Calculations with mBJ in VASP 6.6.1 show at which biaxial strain in the (0001) plane the band gap of Ge3N4 (P31c) comes to 3.275 eV, within 0.080 eV. A separate relaxation with LDA gave the crystal structures used here. Only the settings 0, +1.5, +3 and +4.5 % are available for runs.

At 0 %, the first run yields 3.845 eV.

The search started from an extreme setting. That run gave a value that was too high. All remaining settings therefore lie on one side. The next choice was +3 %, which gave 3.055 eV.

Drawing a straight line through the last two results gives about +2.2 %. The run at +1.5 %, the nearest setting, yields 3.477 eV.

Two neighbouring settings, +1.5 % and +3 %, bracket the target of 3.275 eV. Their results both fall outside the tolerance. No other settings lie between them. The best is +1.5 %, with 3.477 eV. Interpolating in a straight line gives about +2.2 %.

The table shows the full set of runs in their original order.

```
strain (%),band gap (eV)
0,3.845
3,3.055
1.5,3.477
```